The task is to find a crystal with an electron affinity of 3.645 eV, within 0.060 eV, among 16 films with (100) faces. Each candidate is calculated separately with PBEsol in GPAW 26.7.0. The table below lists the band gap of each candidate, as known from earlier calculations.

| candidate | crystal structure | film | band gap (eV) |
|---|---|---|---|
| YMnO3(100) | Pnma | 5.6 Å | 1.0 |
| Al3Sb2P(100) | Imm2 | 10.5 Å | 0.6 |
| Si2Ge3C(100) | Imm2 | 3.6 Å | 0.2 |
| Al4GaAs5(100) | I-4 | 9.0 Å | 0.5 |
| SiGe2(100) | C2/m | 11.9 Å, H-capped | 0.9 |
| SiGe3Sn2(100) | Imm2 | 4.2 Å, H-capped | 1.1 |
| KCuS2(100) | Cmcm | 5.4 Å | 0.8 |
| Ga2In3Sb5(100) | C2 | 20.1 Å | 0.5 |
| ZnSiO3(100) | C2/m | 5.9 Å | 2.6 |
| Si2Ge(100) | C2/m | 17.5 Å, H-capped | 0.7 |
| MgCd2S3(100) | Pmn2_1 | 6.1 Å | 2.2 |
| ZnCdO2(100) | Pmn2_1 | 8.5 Å | 0.7 |
| Sc2GeS4(100) | I-4m2 | 7.8 Å | 0.6 |
| VSnO4(100) | Cmmm | 13.0 Å | 0.2 |
| Ga2BSb2As(100) | Imm2 | 4.0 Å | 0.9 |
| SrAgSF(100) | P4/nmm | 8.1 Å | 0.9 |

Among films with (100) faces, a larger band gap has in earlier results mostly gone together with a smaller electron affinity. The search draws on this tendency.

For Ga2BSb2As(100), the first candidate, the calculation yields 3.954 eV. The value lies above the target. A larger band gap is called for, and SiGe3Sn2(100), at 1.1 eV, gives 3.680 eV. With this result the target is met within the tolerance. This crystal is the answer, and the search took two runs.